Calculations with HSE06@PBE in GPAW 26.7.0 were used to find which of 16 crystals that contain zinc has a minimum direct gap of 3.850 eV, within 0.100 eV. We calculated one candidate at a time. Structural relaxation was carried out earlier with a separate method, r2SCAN.

For all candidates, the mean atomic mass is known in advance, as listed below.

```
candidate            mean atomic mass (u)
Zn2GeSnO6 (C2/m)                    41.81
Mg3Zn5Te8 (Pm)                      88.79
ZnCdHgTe3 (P3m1)                   126.86
Zn2SiSnO6 (P2_1/c)                  37.35
MgZn3O4 (Amm2)                      35.56
Mg2Zn2SeS3 (P3m1)                   44.32
ZnSnAsP (Cc)                        72.50
CaZn3O4 (Amm2)                      37.53
ZnBe2Br6 (C222)                     62.54
Zn4SiGeO8 (P3m1)                    35.02
Mg3Zn3Cd2O8 (Cm)                    38.87
MgZn2SnO4 (C2/m)                    42.22
Zn6TeSe3S2 (P3m1)                   68.41
CaZn2CdO4 (P3m1)                    43.41
Zn6TeS5 (C2)                        56.68
Mg3ZnSi2Sn2O12 (P1)                 31.19
```

The search is guided by a trend seen in earlier results for crystals that contain zinc. In these, a higher mean atomic mass is mostly accompanied by a smaller minimum direct gap.

The first candidate was Zn6TeSe3S2, with a minimum direct gap of 1.151 eV. The value was too low. The next candidate, Zn4SiGeO8, has a lower mean atomic mass of 35.02 u, and it gave 3.836 eV. It is therefore the crystal that was looked for. The search required two runs.